Which thickness of a film with (11-20) faces gives the wanted mean nearest-neighbour distance for ZnTe (wurtzite)

The mean nearest-neighbour distance of ZnTe (wurtzite) should come to 2.578 Å, within 0.001 Å. I search over the thickness of a film with (11-20) faces, with PBEsol in VASP 6.6.1. Only 4.3, 6.4, 8.6 and 10.7 Å can be computed, so I stay with those.

Starting point 8.6 Å. Result: 2.580 Å. Too high. One run does not show which way to go, so I try 4.3 Å. It gives 2.554 Å. The target sits between the results at 4.3 Å and 8.6 Å. So I run 6.4 Å. Result: 2.578 Å. That is within the tolerance, so I stop here.

The runs described above, in the order they were made:

```
thickness (Å),mean nearest-neighbour distance (Å)
8.6,2.580
4.3,2.554
6.4,2.578
```